**Search over biaxial strain in the (0001) plane for a chosen density of B2PN (R3m)**

The question is which biaxial strain in the (0001) plane brings the density of B2PN (R3m) to 3.160 g/cm³, within 0.010 g/cm³. Each run uses LDA in SIESTA. Runs can be made at -2, -1, 0, +1 and +2 % and at no other settings.

Run one: 0 %, with 3.215 g/cm³. The value so far is too high. Since stretching a crystal usually lowers its density, the next run uses +1 %, which gives 3.159 g/cm³. That meets the target of 3.160 g/cm³ within tolerance. The search stops here, after two runs.